Among 8 crystals that contain boron, I looked for one with a Debye temperature of 281 K, within 20 K. I calculated the Debye temperature with SevenNet-l3i5 in SevenNet 0.13.0, one candidate at a time.

From earlier calculations I already have the mean nearest-neighbour distance of every candidate. They are listed here:

| candidate | mean nearest-neighbour distance (Å) |
|---|---|
| InBSb2 (R3m) | 2.493 |
| Ta2BP (R-3m) | 2.349 |
| AlAg2BSe4 (I-4) | 2.283 |
| Al3BSb3As (R3m) | 2.488 |
| GaBP2 (P-4m2) | 2.065 |
| TaV3B4 (P-1) | 2.027 |
| B3AsP2 (Cmc2_1) | 1.981 |
| SmB5C (P4mm) | 1.803 |

I chose candidates using a trend from earlier results for crystals that contain boron. Within this group, a larger mean nearest-neighbour distance is mostly accompanied by a lower Debye temperature. I started with SmB5C, whose Debye temperature came out as 527 K. Since the result was too high, the next candidate needed a larger mean nearest-neighbour distance. I chose GaBP2, with 2.065 Å, and got 515 K. To bring the value down, I turned to a crystal with a larger mean nearest-neighbour distance. That was Ta2BP, at 2.349 Å, which gave 334 K. A straight line through the last two results puts the target at a mean nearest-neighbour distance of about 2.432 Å. Of the candidates left, Al3BSb3As comes nearest with 2.488 Å, and it gave 274 K. This crystal is the one I was looking for, so the search ends here.